For InP (wurtzite), which pressure brings the maximum zone-centre phonon frequency without LO shift to 344 cm⁻¹? We accept a result within 1 cm⁻¹. Calculations are done with GFN1-xTB, using tblite. The available settings are 0, 0.5, 1 and 1.5 GPa. No other values can be run.

At 0 GPa, the first run gives 336 cm⁻¹. As the first run was made at an end of the range and fell short, there is just one direction left to explore. Trying 0.5 GPa gives 340 cm⁻¹. Draw a straight line through the last two points. It hits the target near 1.00 GPa. The next run is at 1 GPa and gives 344 cm⁻¹. Close enough. The search stops after three runs.